At which biaxial strain in the (001) plane does the electronic permittivity of KSbS2 (C2/c) reach 6.07, within 0.03? Calculations with PBEsol in VASP answer this. Calculations can be run at -2, -1, 0, +1 and +2 % only.

Starting at 0 % gives 5.91. The result lies below the target, and a single run gives no direction. The run at +1 % gives 5.76. A straight line through the last two runs reaches the target at about -1.1 %. The nearest available setting, -1 %, gives 6.09. The result is within the tolerance, and the search stops.